At which biaxial strain in the (0001) plane does LiTaO3 (R3c) reach a band gap of 3.72 eV, within 0.01 eV? This is determined by calculations with PBE in Quantum ESPRESSO. Runs exist for 0, +1.2, +2.4 and +3.6 % only. Other settings are not covered.

At 0 %, the first calculation yields 3.75 eV. After the first run, at a boundary setting, the value exceeded the target. The search continues on the one remaining side with +1.2 %, which yields 3.72 eV. This is within the tolerance, and the search ends.